Runs with r2SCAN+D3(BJ) in VASP are to find the biaxial strain in the (010) plane at which the band gap of Mo2Se3S (Imm2) is 0.947 eV, within 0.020 eV. Runs are possible only at -1, 0, +1 and +2 %.

Beginning at 0 %: 0.844 eV.

Too low, and the direction is not yet known, so a second run at +2 %: 0.502 eV.

A straight line through the last two results points to about −0.6 %. −1 % is the nearest setting and gives 0.954 eV.

This is within tolerance, and the search ends after three runs.